## Crystals that contain lithium and their Debye temperatures: finding the one we needed

We had 12 crystals that contain lithium and wanted one with a Debye temperature of 177 K, give or take 10 K. Each candidate took its own PBEsol calculation in the unnamed plane-wave code, one after the other.

We already had the mean atomic mass for each candidate, as the table below shows.

| candidate | structure | mean atomic mass (u) |
|---|---|---|
| CaLi2 | P6_3/mmc | 17.99 |
| Li2In2SeS3 | C2 | 52.33 |
| LiNbO3 | R3c | 29.57 |
| NaLi3Nb4O12 | C2 | 30.37 |
| LiBiO3 | R-3c | 52.78 |
| Ca3LiMgB3N6 | R-3m | 19.14 |
| LiTaO2 | P6_3/mmc | 54.97 |
| Li9Bi2Sb | Immm | 50.18 |
| LiIn2BiSeS | Imm2 | 92.77 |
| Li2HgSiSe4 | Aem2 | 69.80 |
| NaLi2C3 | Imm2 | 12.15 |
| LiRhO2 | R-3m | 35.46 |

The choice was guided by earlier results for crystals that contain lithium, where those with a higher mean atomic mass mostly had a lower Debye temperature. We started with LiTaO2, which gave 535 K. The value was too high. Next came LiIn2BiSeS, a crystal with a higher mean atomic mass (92.77 u), and it gave 171 K. That matched 177 K, which made this the crystal we had been after.